### Tuning the minimum direct gap of Zn2SeS (P3m1) by strain along [0001] under uniaxial stress

This memo reports a search for the strain along [0001] under uniaxial stress at which Zn2SeS (P3m1) has a minimum direct gap of 1.44 eV, to within 0.01 eV. All runs use PBE in Quantum ESPRESSO. Only the following settings can be checked: -2.25, -1.5, -0.75 and 0 %.

Starting at 0 % yields 1.39 eV.
The first run used the setting at one end of the range, and its value came out too low. Only settings on one side remain, so −0.75 % is next. It gives 1.44 eV.
That is within tolerance of the target, so the search stops here.